**Finding a crystal with a chosen minimum direct gap among films that contain germanium**

Our search covers 11 films that contain germanium. The target is a minimum direct gap of 1.7 eV with a tolerance of 0.1 eV. Each step is one calculation with PBE in VASP. The mean nearest-neighbour distance of each candidate has been calculated before. These results are collected below.

```
candidate         crystal structure    film  mean nearest-neighbour distance (Å)
ZnGeN2(100)                  Pna2_1  13.8 Å                               1.8788
Mg2Ge(111)             antifluorite   3.7 Å                               2.7330
Si3GeSnC3(11-20)               P3m1   8.5 Å                               1.9570
CuAgGeSe3(010)                   Cm   8.2 Å                               2.4067
TiGeO4(100)                    Cmmm  13.0 Å                               1.8651
Si4GeC(010)                      Cm   3.6 Å                               1.9890
GeTe(11-20)                     R3m  16.9 Å                               2.8058
SiGeO4(001)                  P2_1/c   7.1 Å                               1.7089
GeSnO4(001)                  P2_1/c   7.5 Å                               1.9020
In2Ge2O7(110)                  C2/m  10.6 Å                               1.8471
Ga2Ge2O7(001)                  C2/c   9.3 Å                               1.7784
```

A trend from earlier results guides the choice. Among films that contain germanium, those whose mean nearest-neighbour distance is larger mostly have a minimum direct gap that is smaller. First in line is CuAgGeSe3(010). The calculated minimum direct gap is 0.6 eV. Too low. To bring the value up, we move to a smaller mean nearest-neighbour distance. The next candidate is Si3GeSnC3(11-20) with 1.9570 Å, and it gives 0.2 eV. With Si3GeSnC3(11-20) we moved away from the target, not toward it. The mean nearest-neighbour distance is a guide, not a rule, so the search continues. We are below the target, so the next crystal should have a smaller mean nearest-neighbour distance. SiGeO4(001) fits, with 1.7089 Å, and gives 3.0 eV. The last two results define a straight line. It reaches the target at a mean nearest-neighbour distance of roughly 1.8241 Å, so we take In2Ge2O7(110), with 1.8471 Å. The result is 1.7 eV. That is close enough to 1.7 eV, and the search ends with this crystal.